Which of 12 crystals of space group I-4 has an effective electron mass of 0.27 mₑ, within 0.02 mₑ? To find out, we calculate the effective electron mass for one candidate after another with r2SCAN in GPAW 26.7.0.

We start from the minimum direct gap of each candidate, which earlier calculations provide, as shown in the following table.

| candidate | minimum direct gap (eV) |
|---|---|
| ZrSnSe4 | 1.4 |
| Al2CdSe4 | 2.7 |
| ZnIn2Se4 | 1.5 |
| Si9C | 1.4 |
| AlInCu2Te4 | 1.0 |
| TiSnSe4 | 1.2 |
| Ga4InSb5 | 0.4 |
| CaGa2Se4 | 2.8 |
| In2CdSe4 | 1.4 |
| Ga4InAs5 | 0.7 |
| Li2AlInTe4 | 2.3 |
| ZnCuAgGeS4 | 0.7 |

Earlier results for crystals of space group I-4 show that those with a larger minimum direct gap mostly have a larger effective electron mass, and this guides which candidate to try next.

1. A first calculation for Al2CdSe4 gives an effective electron mass of 0.21 mₑ.
2. Below target. The next choice is CaGa2Se4, with a larger minimum direct gap of 2.8 eV. Its result is 0.28 mₑ.

Since the result agrees with the target value, 0.27 mₑ, within the tolerance, this is the crystal we wanted.